### A wanted elastic constant C12 and where to find it among crystals that contain copper

We now ask which of 12 crystals that contain copper has an elastic constant C12 of 132.9 GPa, within 3.0 GPa, calculating the elastic constant C12 for one candidate at a time with PET-MAD-S 1.6 in UPET.

Each candidate's formation energy is already available from earlier calculations, and the table below sets these values out.

```
candidate           formation energy (eV/atom)
LiLaCu2P2 (P-3m1)                      -0.9072
LiCuCl2 (P4/mmm)                       -1.2519
Cu2Ir (CdI2 type)                       0.0643
Cu3Ag3Au2 (P4mm)                       -0.0014
LiAl2Cu (P-3m1)                        -0.0089
Ca2Cu2AsP (P-6m2)                      -0.9736
CuAgCl2 (P4/mmm)                       -0.4653
CdCu (CsCl type)                        0.0485
Tl2CuAgTe4 (I-4)                       -0.1885
AlCu2Ag (F-43m)                        -0.0545
CdCuSi (P6_3/mmc)                       0.2486
ZrZnCu2Se4 (I-42m)                     -0.7641
```

Among crystals that contain copper, a higher formation energy has mostly gone together with a higher elastic constant C12 in earlier results. We use this trend to decide which candidate to try next.

1. Our first choice is ZrZnCu2Se4, for which we obtain 67.5 GPa.
2. Since the value is too low, the search turns to a higher formation energy, choosing Cu2Ir (0.0643 eV/atom). It gives 134.1 GPa.

The result lies close enough to the target of 132.9 GPa, and this crystal is therefore the one sought.